### Screening of crystals of space group R3m that contain silver by elastic constant C12

The task is to identify which of 10 crystals of space group R3m that contain silver reaches an elastic constant C12 of 107 GPa within 1 GPa. Calculations with EAM in LAMMPS 22 Jul 2025 treat one candidate at a time.

The following table reports the mean nearest-neighbour distance of each candidate from earlier calculations.

| candidate | mean nearest-neighbour distance (Å) |
|---|---|
| Co2CuAg | 2.54 |
| Al3Cu3Ag | 2.66 |
| CoCu2Ag2 | 2.64 |
| Al2CoAg | 2.70 |
| Co2Cu2Ag | 2.55 |
| NiCu2Ag | 2.57 |
| AlCu2Ag | 2.63 |
| Ti2Cu2Ag | 2.73 |
| TiAl2Ag | 2.88 |
| CoNi3Ag4 | 2.66 |

Among crystals of space group R3m that contain silver, a larger mean nearest-neighbour distance mostly goes with a smaller value of elastic constant C12, according to earlier results. The search makes use of this.

The search starts with TiAl2Ag, whose elastic constant C12 comes out as 71 GPa. Because the result is too low, NiCu2Ag is calculated next. Its mean nearest-neighbour distance of 2.57 Å is smaller, and it yields 93 GPa. Too low a value calls for a smaller mean nearest-neighbour distance, so Co2CuAg (2.54 Å) follows. It gives 107 GPa. With this result the search for a crystal matching 107 GPa is complete.